The volume per atom of YScAl2O6 (P-3m1) is to be brought to 10.334 Å³, within 0.040 Å³, by choosing the pressure. LDA calculations in CP2K 2026.2 are used. Runs can be made at 0, 2.5, 5 and 10 GPa only.

The search starts at 0 GPa. This gives 10.676 Å³.

So far the value was too high. The search moved to 5 GPa because pressure lowers the volume per atom. This run gave 10.430 Å³.

The last step went the right way but not far enough. The next run is at 10 GPa, further on. It gives 10.210 Å³.

The search found no setting within the tolerance. The target of 10.334 Å³ falls between the results for 5 GPa and 10 GPa. No setting lies between these two. The best result is that for 5 GPa, 10.430 Å³. A linear estimate puts the target at about 7.2 GPa.